# Setting biaxial strain in the (110) plane to obtain a target Fermi velocity for ScS (rock salt)

This search looked for the biaxial strain in the (110) plane that brought the Fermi velocity of ScS (rock salt) to 7.44 ×10⁵ m/s, with a tolerance of 0.01 ×10⁵ m/s, using PBEsol in GPAW. The set of settings at which runs could be made was restricted to -1.5, -0.75, 0, +0.75 and +1.5 %.

At 0 %, the first run gave 7.54 ×10⁵ m/s.

As the value exceeded the target and one run could not show the direction, a second run was made at -1.5 %. It returned 7.58 ×10⁵ m/s.

Since the last change went in the wrong direction, the next run was placed at +0.75 % instead. It gave 7.44 ×10⁵ m/s.

This was within the tolerance of the target, and the search ended after three runs.